Which of 11 crystals of four elements reaches an effective hole mass of 0.61 mₑ within 0.06 mₑ? We answer this by calculating each candidate in turn with r2SCAN in GPAW. From earlier calculations, the band gap of each candidate is known:

```
candidate    structure  band gap (eV)
Zn2CdHgS4           Cm          1.316
AlInB2N4            Pm          1.300
Rb2TaAgS4         Fddd          2.833
GaInSeS         Pmn2_1          1.845
Ba4Hf5PbO15     P4/mmm          3.962
MgCdTeSe          Pmm2          1.704
K2SrC2O6          R-3m          4.504
ZnGa4CdSe8          C2          1.952
KYHf2O6           Amm2          4.559
PbSbAsO6          P312          2.692
Zn12Te10SeS         P1          1.696
```

Earlier work on crystals of four elements shows the effective hole mass mostly rising together with the band gap, so candidates with a larger band gap are expected to have a larger effective hole mass. We begin with Zn2CdHgS4, which gives 0.40 mₑ. The result falls short of the target. We therefore pick Zn12Te10SeS, whose band gap is larger at 1.696 eV, and obtain 0.29 mₑ. The rule of thumb fails for Zn12Te10SeS, whose result moves away from the target, showing that the band gap does not settle everything. The search proceeds. Since the value lies below the target, we choose a larger band gap and calculate ZnGa4CdSe8 (1.952 eV), which gives 0.39 mₑ. A linear estimate from the last two results suggests a band gap of about 2.515 eV. Among those left, PbSbAsO6 is closest with 2.692 eV. Its result is 0.64 mₑ. The calculation on PbSbAsO6 gives 0.64 mₑ, which meets the target of 0.61 mₑ. The search ends after four runs.